Calculations with PBEsol in VASP, made for one candidate at a time, are used to identify which of 12 crystals that contain tungsten has a mean nearest-neighbour distance of 1.9264 Å, within 0.0300 Å.

For all candidates, the mean atomic mass is known already, as listed here.

| candidate | structure | mean atomic mass (u) |
|---|---|---|
| NbWMo | Fmm2 | 124.2 |
| TaReWP3 | Cm | 107.3 |
| HfTaWC3 | I4mm | 96.6 |
| Cu2WO4 | spinel | 53.6 |
| Fe3W | Fm-3m | 87.8 |
| ZrWC | Fmmm | 95.7 |
| Al5W3 | Pmmm | 85.8 |
| TiAlWC | P-6m2 | 67.7 |
| TaNbWC3 | P3m1 | 82.3 |
| NbWMo | P3m1 | 124.2 |
| CrWMo2N4 | P3m1 | 60.5 |
| Mg3Zn3W2N8 | Pm | 46.8 |

Previous results show a trend within crystals that contain tungsten: a higher mean atomic mass mostly goes with a larger mean nearest-neighbour distance. The search uses this to choose. First in line is TiAlWC. Its calculated mean nearest-neighbour distance is 2.2678 Å. A lower mean atomic mass is needed after this high result, and Mg3Zn3W2N8, at 46.8 u, is calculated next, giving 1.9378 Å. The result matches the target of 1.9264 Å within the tolerance, so this is the crystal that was looked for.